We want the biaxial strain in the (001) plane at which BN (zinc blende) has a shear modulus of 430.5 GPa, with a tolerance of 2.0 GPa. Each run is a PBEsol calculation in Quantum ESPRESSO. For this question, the set of allowed settings is fixed: -4.5, -3, -1.5 and 0 %.

The first setting tried is 0 %, which gives 388.2 GPa. The result of the first run, made at the edge of the range of settings, was below the target. This leaves settings on one side only. Of these, −1.5 % is run next, with the result 403.9 GPa. The linear estimate from the last two runs is about −4.0 %. At −4.5 %, the nearest available setting, the result is 431.8 GPa. With 431.8 GPa at −4.5 %, the target of 430.5 GPa is met.